Locating a target value of ionisation energy among films that contain barium

Which of 8 films that contain barium has an ionisation energy of 8.718 eV within 0.200 eV? To answer this, candidates were calculated one after another using r2SCAN+rVV10 as implemented in the unnamed plane-wave code. The following table lists, for each candidate, the mean nearest-neighbour distance established in earlier calculations.

```
candidate,crystal structure,film,mean nearest-neighbour distance (Å)
Ba2YNbO6(110),Fm-3m,12.0 Å,2.152
BaMoO4(001),I4_1/a,12.6 Å,1.926
Ba3Lu2O6(101),I4/mmm,4.2 Å,2.228
Ba3Sc2O6(101),I4/mmm,12.1 Å,2.192
BaNiF6(11-20),R-3m,3.7 Å,1.894
BaMg2As2(11-20),P-3m1,13.4 Å,2.771
Ba4CdHgSn2(10-10),R-3m,3.5 Å,3.358
BaSrCa2Sb2O(100),I4mm,9.6 Å,2.735
```

Among films that contain barium, a larger mean nearest-neighbour distance has in earlier results mostly gone with a lower ionisation energy. The selection of candidates was guided accordingly.

We began with Ba2YNbO6(110), obtaining an ionisation energy of 5.435 eV. The result is under the target, so we moved to BaNiF6(11-20), a crystal with a smaller mean nearest-neighbour distance (1.894 Å). Its value is 8.688 eV. This crystal meets the requirement, and no further candidates were examined.